We wanted to find the pressure at which Ni2CuSn (Amm2) had a change in volume per atom of -2.2 %, give or take 0.2 %. For that we ran r2SCAN in the unnamed code. Only the settings 1.5, 3, 4.5 and 6 GPa are admissible for the calculations.

We opened with a run at 6 GPa. It returned -3.3 %. That first run, at the outermost setting, gave a value that was too low. Nothing lay past it, so we went the other way to 3 GPa, and the result was -1.7 %. A straight line through the last two runs reached the target at about 3.9 GPa. The nearest setting available was 4.5 GPa, and it gave -2.5 %. So the search ended without a setting that hit -2.2 %. The results for 3 GPa and 4.5 GPa sat on either side of it, and no setting lay between those two. Neither was within the tolerance. The nearer was 4.5 GPa, giving -2.5 %. By linear interpolation the target would have been reached at about 3.9 GPa.